Target: a volume per atom of 11.10 Å³ (within 0.01 Å³) for ZnSnO3 (R3c). The strain along [1-100] under uniaxial stress is varied and each setting is calculated with rigid-ion Morse in LAMMPS. Calculations are available only at 0, +1.5, +3 and +4.5 %.

Starting at 0 %, the run gives 11.03 Å³.

The value so far is too low. Since stretching a crystal usually gives it more volume, the next run uses +1.5 %, which gives 11.10 Å³. The result meets the target of 11.10 Å³ within the tolerance. The search is complete.